Here we have 8 crystals of space group R3m. We want one whose minimum optical phonon frequency is 28.8 cm⁻¹, give or take 2.0 cm⁻¹. The runs use PBEsol in GPAW, one candidate at a time. Each candidate's mean atomic mass is known in advance. It is listed below.

```
candidate	mean atomic mass (u)
In2CS	68.43
In2TeC	92.31
Cd2AsI	106.66
CdPbTeSe	131.55
CdHgSeS	106.01
BeGeAs2	57.87
Hg2SeS	128.05
AlTlSeS	85.60
```

The mean atomic mass helps us here. In earlier results for crystals of space group R3m, crystals with a higher mean atomic mass mostly had a lower minimum optical phonon frequency.

We begin with AlTlSeS and obtain 44.2 cm⁻¹.

This lies above the target. So we move to a higher mean atomic mass. CdHgSeS has 106.01 u and gives 28.4 cm⁻¹.

This is the crystal we want. It took two runs to find it.